For Ta2NbC3 (P-3m1), we look for the pressure that gives a lattice parameter c of 7.7394 Å within 0.0020 Å. Each run is a calculation with PBE in GPAW 26.7.0. Only the settings 0, 1.5, 3 and 6 GPa can be used in the calculations.

A first calculation is made at 0 GPa. The result is 7.7518 Å. It is known that pressure usually shortens the lattice parameters. With the present value too high, the search therefore continues with 1.5 GPa, and the result is 7.7397 Å. This result lies within the tolerance of the target, and the search ends here.